The question for this entry: at which biaxial strain in the (0001) plane does the mean nearest-neighbour distance of GaIn3Se2S2 (P3m1) reach 2.5976 Å, within 0.0020 Å? We answer it with PBE+D3(BJ) calculations in VASP 6.6.1. The setup allows runs at 0, +1.5, +3 and +4.5 % and at nothing in between.

The first run, at +3 %, gives 2.5836 Å. Our last value was too low, and since stretching a crystal usually moves its atoms apart, we know where to look next. The run at +4.5 % gives 2.5981 Å. That meets the target of 2.5976 Å within the tolerance, so no further runs are needed.